This search goes through 14 crystals of space group R-3m to find one with a maximum zone-centre phonon frequency without LO shift of 2130.95 cm⁻¹, within 20.00 cm⁻¹. The maximum zone-centre phonon frequency without LO shift is calculated with PBEsol in GPAW, one candidate at a time.

The table below collects the volume per atom for all candidates, known from earlier calculations.

| candidate | volume per atom (Å³) |
|---|---|
| ZrHfC2 | 12.5 |
| RbBiSe2 | 31.3 |
| CsYSe2 | 31.2 |
| CdPbSe2 | 25.1 |
| Li5Zr2 | 19.3 |
| Ge2SeS | 20.2 |
| MgCN2 | 10.9 |
| NaTlF2 | 16.2 |
| Ba2PI | 39.1 |
| YHfC2 | 13.9 |
| LiInCl4 | 22.1 |
| In2SbP | 23.6 |
| RbIF2 | 24.4 |
| CdPbTe2 | 29.8 |

Among crystals of space group R-3m, those with a larger volume per atom have mostly shown a lower maximum zone-centre phonon frequency without LO shift in earlier results. That rule guides the choice here.

The first candidate is CdPbSe2, and its maximum zone-centre phonon frequency without LO shift comes out as 152.37 cm⁻¹. That falls short, so the next candidate is ZrHfC2, with a smaller volume per atom of 12.5 Å³. Its result is 684.08 cm⁻¹. Because the result is too low, we choose MgCN2, whose volume per atom of 10.9 Å³ is smaller. Its result is 2126.35 cm⁻¹. That value is close enough to the target of 2130.95 cm⁻¹, and this crystal is the one the search was after. It took three runs.